To find a crystal with a band gap of 2.311 eV, within 0.040 eV, among 13 crystals that contain tellurium, the candidates are calculated successively with r2SCAN in GPAW.

The candidates, together with their formation energies from earlier calculations, are listed below.

```
candidate    structure  formation energy (eV/atom)
ZnInAsTe           R3m                       -0.48
Pb3TeSe2          C2/c                       -0.60
Pb6Te3Se2S          Cm                       -0.57
Ag2Te             Cmce                       -0.05
NaBiTe2           Fdd2                       -0.61
Zn2Cd3HgTe6         Cm                       -0.49
Hg2PbTe2Se          Cm                       -0.30
AlAgTe2        P-42_1m                       -0.22
Pb6TeSe3S2          Cm                       -0.59
Zn2CdHg3Te6         Cm                       -0.38
GeSnTeSe        P4/mmm                       -0.16
HgPb2Te3         P-3m1                       -0.33
Sr3Te2Se         P-6m2                       -2.06
```

Among crystals that contain tellurium, a higher formation energy has in earlier results mostly gone together with a smaller band gap. The search draws on this tendency. NaBiTe2 is calculated first and gives 1.093 eV. Being too low, this value points to a crystal with a lower formation energy. Sr3Te2Se, with -2.06 eV/atom, is calculated next and gives 2.337 eV. This identifies the crystal sought, and the search concludes after two runs.